Using GPAW at the GLLB-SC level, we searched for the strain along [001] under uniaxial stress giving ZnCdSe2 (P-4m2) a band gap of 1.736 eV, within 0.006 eV. Relaxation of the structures had been done with PBEsol ahead of these runs. The settings open to us are limited to -3, -2, -1 and 0 %.

A first calculation at -1 % yields 1.754 eV. The value lies above the target, so a second point at -3 % was calculated to fix the direction. It gives 1.809 eV. The last two points, joined by a straight line, meet the target at about -0.3 %. We used 0 %, the nearest setting, which gives 1.724 eV. No setting meets the tolerance. The target of 1.736 eV lies between the results for the neighbouring settings -1 % and 0 %, but neither is close enough. The closer is 0 %, at 1.724 eV. A straight line between the two results reaches the target at about -0.4 %.